**Which of the crystals of two elements has the wanted transverse speed of sound**

Which of 12 crystals of two elements has a transverse speed of sound of 2.617 km/s, within 0.100 km/s? The transverse speed of sound is calculated for one candidate at a time with PET-OMat-S in UPET 0.3.1. From earlier calculations, the mean nearest-neighbour distance of every candidate is already known:

```
candidate	structure	mean nearest-neighbour distance (Å)
SiC4	R-3m	1.61
NiP2	Pa-3	2.22
AgMo3	Cu3Au type	2.82
Sn3As4	P-43m	2.69
Fe2Ni3	C2/m	2.48
Ni3Ru	Cu3Au type	2.54
CuO	wurtzite	1.95
In2Pt	I4/mcm	2.86
CoRh	P2/m	2.55
AgPt	NiAs type	2.82
HgTe	wurtzite	2.89
CoRu	Cm	2.53
```

To decide which candidate to try, we use what is known about crystals of two elements. Earlier results show that those with a larger mean nearest-neighbour distance mostly have a lower transverse speed of sound.

Candidate 1 is In2Pt, with a calculated transverse speed of sound of 1.490 km/s.

The result is below the target. The next choice is a crystal with a smaller mean nearest-neighbour distance: Sn3As4, at 2.69 Å. It gives 2.291 km/s.

Linear estimate from the last two results: mean nearest-neighbour distance about 2.62 Å. The nearest remaining candidate, CoRh at 2.55 Å, gives 3.027 km/s.

No crystal was found. To see why the search stops, compare two facts. First, the results so far and the search rule require a mean nearest-neighbour distance between 2.55 Å and 2.69 Å. Second, none of the candidates not yet tried lies in that range. The result nearest to the range was 2.291 km/s, for Sn3As4.